Tuning the c-axis Drude plasma energy of TiAg (P4/nmm) by biaxial strain in the (001) plane

Calculations with PBEsol, performed in VASP 6.6.1, are used to determine the biaxial strain in the (001) plane at which the c-axis Drude plasma energy of TiAg (P4/nmm) equals 3.19 eV to within 0.03 eV. Calculations are available only at the following settings: -1.5, 0, +1.5 and +3 %.

At +3 %, the initial calculation yields 2.98 eV. The first run used the extreme setting, and the value it gave is too low. Only settings on one side of the range remain, so +1.5 % is tried next. It gives 3.17 eV. The target is reached at +1.5 %, where the calculated value is 3.17 eV.